Using CP2K with PBE+D3, we locate the pressure at which Hg2TeSe (R3m) reaches a lattice parameter c of 21.823 Å to within 0.040 Å. The available settings are limited to 0, 1.5, 3 and 6 GPa.

At 0 GPa, the first calculation yields 22.134 Å. So far the result is too high. From physics, pressure usually shortens the lattice parameters. This points to 3 GPa, and the run gives 21.701 Å. A straight line through the last two runs reaches the target at about 2.2 GPa. The nearest available setting is 1.5 GPa, which gives 21.900 Å. None of the available settings gives a result within the tolerance. The results for the neighbours 1.5 GPa and 3 GPa enclose the target of 21.823 Å, and 1.5 GPa lies nearest with 21.900 Å. Interpolating linearly between them gives roughly 2.1 GPa for the target.